## Tuning the shear modulus of LiH (rock salt) by pressure

We seek the pressure for which the shear modulus of LiH (rock salt) equals 60 GPa within 2 GPa. The calculations are done with LDA using Quantum ESPRESSO. Only the settings 0, 5, 10 and 20 GPa were available for the runs.

A first calculation at 0 GPa returns 49 GPa.

Since the first setting lies at one end of the range, a result that is too low leaves only one side open. The search moves to 5 GPa. This run gives 60 GPa.

This value meets the target of 60 GPa within the tolerance. The search is complete.